At which biaxial strain in the (100) plane does the strain normal to the plane of HfNb2VN4 (P2/m) come to 1.9 %, within 0.2 %? We answer this with PET-OMAD-S calculations in UPET 0.3.1. The workflow supports runs at -1.6, -0.8, +0.8 and +1.6 % and at no other settings.

The first run, at -0.8 %, gives 0.9 %.
The value so far is too low. Since a crystal that is stretched in a plane usually gets thinner across it, the next setting to try is -1.6 %, which gave 1.8 %.
This meets the target of 1.9 % within the tolerance, so no further runs are needed.